### Search over pressure for a target mean nearest-neighbour distance of ZnPbTe2 (R-3m)

Target: a mean nearest-neighbour distance of 3.015 Å (within 0.004 Å) for ZnPbTe2 (R-3m). The pressure is varied and each setting is calculated with PET-OMat-S in UPET. The entries for this crystal cover 0, 1, 2, 3 and 4 GPa and no other settings.

The search begins at 1 GPa with a result of 2.991 Å. So far the value is too low. It is known that pressure usually brings the atoms closer together. Accordingly 0 GPa is tried next and yields 3.013 Å. This value is close enough to 3.015 Å, so no further runs are needed. Total: two runs.